We look for the share of Ge replaced by C at which Si4Ge3Sn (P3m1) has a volume per atom of 23.162 Å³, within 0.500 Å³, and run PBE calculations in CP2K to find it. Runs exist only at the following settings: 0, 33.3, 66.7, 83.3 and 100 %.

A first run at 83.3 % returns 15.784 Å³. Since the value is too low and one run gives no direction, the next run goes to 66.7 %. It returns 17.328 Å³. A straight line through the two latest runs hits the target at roughly 4 %. At 0 %, the nearest available setting, the result is 23.445 Å³. The target, 23.162 Å³, is reached within the tolerance, and the search stops.

Here, in chronological order, are all the runs covered above.

```
share replaced (%),volume per atom (Å³)
83.3,15.784
66.7,17.328
0,23.445
```